Finding the pressure for a target lattice parameter c in C (P6_3/mmc)

The question is at which pressure the lattice parameter c of C (P6_3/mmc) reaches 6.241 Å, within 0.030 Å. Calculations with optB88-vdW in VASP 6.6.1 answer it. Calculations are available only at 0, 2, 4 and 8 GPa.

At 0 GPa, the first run gives 6.682 Å. At this point the value is too high. The relevant fact is that pressure usually shortens the lattice parameters. This points to 4 GPa as the next setting. The run gives 6.252 Å. The search is complete. At 4 GPa the result is 6.252 Å, close enough to 6.241 Å.